**Biaxial strain in the (001) plane as a control on the mean nearest-neighbour distance of BaZrO3 (cubic perovskite)**

We ask at which biaxial strain in the (001) plane the mean nearest-neighbour distance of BaZrO3 (cubic perovskite) reaches 2.246 Å, within 0.002 Å, and answer this with rigid-ion Morse calculations in LAMMPS 22 Jul 2025. No settings other than -1.5, -0.75, 0, +0.75 and +1.5 % were considered in the runs.

The first run, at 0 %, gives 2.272 Å. The current value is too high, and the physics offers a clear guide here: stretching a crystal usually moves its atoms apart. Following this, the search turns to −1.5 %, where the value is 2.247 Å. The value falls within the tolerance, and the search stops here, having used two runs.